### Screening crystals that contain manganese for a target maximum atomic spin moment

14 crystals that contain manganese are candidates. Goal: maximum atomic spin moment 3.14 μB within 0.10 μB. The maximum atomic spin moment of each is computed in turn with PBE in SIESTA.

For each candidate, the volume per atom is already available from earlier calculations. Values are listed below.

<table>
<tr><th>candidate</th><th>structure</th><th>volume per atom (Å³)</th></tr>
<tr><td>MnAl</td><td>CsCl type</td><td>12.88</td></tr>
<tr><td>CaMnSb2</td><td>I4/mmm</td><td>25.61</td></tr>
<tr><td>CsMnF3</td><td>cubic perovskite</td><td>16.41</td></tr>
<tr><td>TiMnO4</td><td>Cmmm</td><td>10.08</td></tr>
<tr><td>LiMnPO4</td><td>R-3</td><td>12.19</td></tr>
<tr><td>KMnF3</td><td>cubic perovskite</td><td>15.01</td></tr>
<tr><td>Mn3IrN</td><td>P-4m2</td><td>11.69</td></tr>
<tr><td>MnFeCo3Ni3</td><td>P4mm</td><td>11.25</td></tr>
<tr><td>MnCu2SnS4</td><td>I-42m</td><td>20.85</td></tr>
<tr><td>VMn3O8</td><td>C2/m</td><td>9.58</td></tr>
<tr><td>Mn2GaB2</td><td>Cmmm</td><td>9.33</td></tr>
<tr><td>MnCoIrSi</td><td>F-43m</td><td>12.64</td></tr>
<tr><td>ScMnO3</td><td>R-3c</td><td>10.76</td></tr>
<tr><td>MnFe2</td><td>Fmmm</td><td>11.28</td></tr>
</table>

For crystals that contain manganese, earlier results indicate that volumes per atom and maximum atomic spin moments mostly rise together. Candidates are chosen accordingly.

Starting with VMn3O8, the calculation gives 2.68 μB. The value is too low. MnFe2, with a larger volume per atom of 11.28 Å³, comes next and gives 2.27 μB. Against the rule of thumb, MnFe2 lies further from the target. So volume per atom does not decide alone. The search goes on. With the result too low, the next pick was KMnF3, whose volume per atom was larger at 15.01 Å³. It gave 4.52 μB. The last two results, joined by a straight line, place the target near a volume per atom of 12.72 Å³. MnCoIrSi, with 12.64 Å³, is closest of those left. Result: 3.24 μB. This crystal matches the target of 3.14 μB. The search ends after four runs.